## Volume per atom of NbB2 (P6/mmm) as a function of pressure

The question is which pressure brings the volume per atom of NbB2 (P6/mmm) to 9.110 Å³, within 0.010 Å³. It is answered by PET-OMAD-S calculations carried out with UPET. Runs are available at 0, 2, 4, 6 and 8 GPa and at no intermediate or further settings.

A first run at 8 GPa results in 8.830 Å³. So far the result is too low. From physics, pressure lowers the volume per atom. Accordingly, 4 GPa was run next, and it gave 8.965 Å³. From the last two runs, a linear estimate gives roughly -0.3 GPa. The next run is therefore at 0 GPa, the nearest possible setting, and gives 9.111 Å³. The result is within the tolerance, which ends the search. In total, three runs were needed.

For reference, the runs described above are collected in the table below in the order in which they were made.

```
pressure (GPa)	volume per atom (Å³)
8	8.830
4	8.965
0	9.111
```